## Screening crystals of four elements by effective hole mass

Sought is a crystal among 10 crystals of four elements whose effective hole mass lies within 0.04 mₑ of 0.16 mₑ. Calculations use PBE+D3 in CP2K, one candidate after another. Earlier calculations give the following values of minimum direct gap for the candidates.

```
candidate,minimum direct gap (eV)
Cd2SbPS6 (Cm),1.39
Al2GaAs2P (I-4m2),1.34
AlGa2InS6 (R3),0.95
KNaAgI3 (Pmm2),2.25
Cs2BaPbBr6 (P4/mmm),2.26
AlInCu2Te4 (I-4),0.44
Al4SbAsP2 (Pmm2),0.74
BiSbSe2Br2 (P2_1/m),1.44
SrLi4Se2I2 (P4/mmm),2.24
Mg4SiSnO8 (F-43m),3.13
```

Among crystals of four elements, a larger minimum direct gap has mostly gone with a larger effective hole mass in earlier results, so the search uses this as a guide.

The first candidate is SrLi4Se2I2, with an effective hole mass of 0.65 mₑ. That is too high, so a crystal with a smaller minimum direct gap comes next: BiSbSe2Br2, with a minimum direct gap of 1.44 eV. It gives 0.74 mₑ. This is a step in the wrong direction: BiSbSe2Br2 does not follow the rule of thumb, showing that minimum direct gap is not the only factor. The search continues. To bring the value down, AlGa2InS6 is taken next, since its minimum direct gap is smaller (0.95 eV). The result is 0.65 mₑ. Since the value is too high, the search moves to a smaller minimum direct gap. The choice is AlInCu2Te4 (0.44 eV), which gives 0.14 mₑ. The search therefore ends here, after four runs, with the crystal that reaches 0.16 mₑ.